At which pressure does the maximum zone-centre phonon frequency without LO shift of Co2Sn3Pb (Fmm2) reach 230 cm⁻¹, within 2 cm⁻¹? This is determined by calculations with r2SCAN in the unnamed plane-wave code. No settings other than 0, 2, 4, 6 and 8 GPa were considered in the calculations.

A first run is made at 0 GPa. It gives 206 cm⁻¹.

The extreme setting used first gave too low a value. Consequently, only the settings on one side were left to be tried, and the run with 2 GPa followed, yielding 216 cm⁻¹.

The last two runs, joined by a straight line, place the target at about 4.8 GPa. At 4 GPa, the nearest setting available, 226 cm⁻¹ is obtained.

Since the target was approached but not reached, the setting is moved further, to 6 GPa. This gives 235 cm⁻¹.

Between the neighbouring settings 4 GPa and 6 GPa the result passes through the target 230 cm⁻¹, but neither setting gives a value within the tolerance. A straight line through the two results meets the target at about 4.9 GPa. The closer setting is 4 GPa, with 226 cm⁻¹.